Searching crystals of four elements for a target elastic constant C13

Which of 11 crystals of four elements has an elastic constant C13 of 58.2 GPa, within 2.0 GPa? We answer this one candidate at a time. Each calculation uses r2SCAN in VASP.

Each candidate's formation energy was calculated before. The values are listed here.

```
candidate,structure,formation energy (eV/atom)
YScAlN3,P3m1,-1.73
Al4SbAs2P,P3m1,-0.51
Ba2ZrTiO6,P4mm,-3.51
InBPN,P3m1,-0.26
Ga2CdSiAs4,I-42m,-0.32
Ga2CdGeAs4,I-42m,-0.29
Ga2CdSnAs4,I-42m,-0.31
AlGaIn2Sb4,P-4m2,-0.23
AlGaAg2S4,I-42m,-0.74
KLaZr2O6,P4/mmm,-3.54
In2BAsP2,P3m1,0.04
```

Earlier results for crystals of four elements show a pattern. Those with a higher formation energy mostly have a lower elastic constant C13. This guides the choice. The search begins with Ga2CdGeAs4. It gives 49.0 GPa. The value is too low. We choose AlGaAg2S4, whose formation energy is lower, at -0.74 eV/atom. It returns 59.3 GPa. This matches the target of 58.2 GPa. The crystal sought is found after two runs.